Setting the density of ZnSnP2 (I-42d) by variation of share of Sn replaced by Si

Calculations with PBEsol, performed in VASP, were used to establish at which share of Sn replaced by Si the density of ZnSnP2 (I-42d) came to 3.77 g/cm³ within a tolerance of 0.06 g/cm³. The calculations were restricted to 0, 25, 50, 75 and 100 %, and no other settings were available.

The initial setting was 0 %, for which 4.58 g/cm³ was obtained. Because the opening run sat at an extreme of the range and its result exceeded the target, the search continued from the one side left open. Setting 25 % was tried next and yielded 4.34 g/cm³. A linear estimate put the target at approximately 84 %. The closest setting that could be used was 75 %, where the result was 3.77 g/cm³. This met the target of 3.77 g/cm³ within the tolerance, and no further runs were made.